The share of Li replaced by Na at which the mean nearest-neighbour distance of Li2O (antifluorite) reaches 2.14 Å, within 0.02 Å, was determined from PBEsol calculations performed with VASP. The available settings are restricted to 0, 37.5, 62.5, 75 and 100 %.

The search was started at 100 %, where 2.39 Å was found. The first run sat at the edge of the available settings and exceeded the target. The search therefore moved inward to 62.5 %, where the result was 2.25 Å. From a straight line through the two most recent points, the target is expected at about 33 %. The run at 37.5 %, the nearest available setting, yielded 2.14 Å. The deviation from the target of 2.14 Å is smaller than the tolerance, and the search was stopped at this point.

The table below gives all of the preceding runs, arranged in the order of their execution.

```
share replaced (%)	mean nearest-neighbour distance (Å)
100	2.39
62.5	2.25
37.5	2.14
```